Finding the biaxial strain in the (001) plane at which CrFeCo2N4 (Cm) reaches a given density

I looked for the biaxial strain in the (001) plane at which the density of CrFeCo2N4 (Cm) comes to 6.168 g/cm³, within 0.005 g/cm³, using MACE-MPA-0 in MACE. The setup allows runs at -1.5, -1, -0.5 and 0 % and at no other settings.

The first run, at 0 %, gives 6.131 g/cm³. The value so far is too low. Since stretching a crystal usually lowers its density, the next run was −0.5 %, which gave 6.167 g/cm³. That is within the tolerance of the target, so the search ends here.